Finding the share of Rb replaced by Cs that gives Rb3AuGe4 (Pmmn) a target density

The question is which share of Rb replaced by Cs brings the density of Rb3AuGe4 (Pmmn) to 5.268 g/cm³ within 0.020 g/cm³. I calculate this with LDA in SIESTA. Runs were possible only at 0, 16.7, 50, 83.3 and 100 %, so the answer is limited to these settings.

Starting at 100 %, I get 5.525 g/cm³. At the extreme setting used first, the computed value is too high. The remaining settings lie on a single side, and 83.3 % is taken next. It gives 5.456 g/cm³. The last two runs, joined by a straight line, point to about 38 %. I take 50 % as the nearest setting and obtain 5.279 g/cm³. That is close enough to the target of 5.268 g/cm³, and the search ends here.